**Finding the strain along [111] under uniaxial stress that gives Cs2PdF6 (Fm-3m) a desired transverse strain**

We ask at which strain along [111] under uniaxial stress the transverse strain of Cs2PdF6 (Fm-3m) reaches 0.303 %, within 0.060 %, and answer this with PBEsol calculations in GPAW. Runs are available at -2, -1, +1 and +2 % and at no other settings.

At -2 %, the starting point, the result is 0.663 %. The value so far is too high. Since a crystal that is stretched in one direction usually shrinks across it, the next run moved to +1 %, which gave -0.305 %. From a straight line through the last pair of results, the target should be reached near -0.9 %. The nearest setting available to us is -1 %, and it yields 0.290 %. The result falls within the tolerance, so this setting is the one we keep.

The table below lists all of the runs described above, in the order in which they were carried out.

```
strain (%)  transverse strain (%)
-2                          0.663
1                          -0.305
-1                          0.290
```